For Ge3SnSe3S (Pm), the strain along [010] under uniaxial stress is sought at which the minimum direct gap equals 0.810 eV, with a tolerance of 0.006 eV. The values are obtained from calculations with LDA in GPAW with local orbitals. The atomic positions and cell shapes were taken from earlier relaxations carried out with rev-vdW-DF2. Only the settings 0, +1.2, +2.4 and +3.6 % are accessible to calculation.

The starting point is 0 %, which gives 0.831 eV. At the limit of the range the value obtained was higher than required. The search therefore moves inward to +1.2 %, for which the calculation gives 0.811 eV. The target is thereby reached within the tolerance, and the search closes after two runs.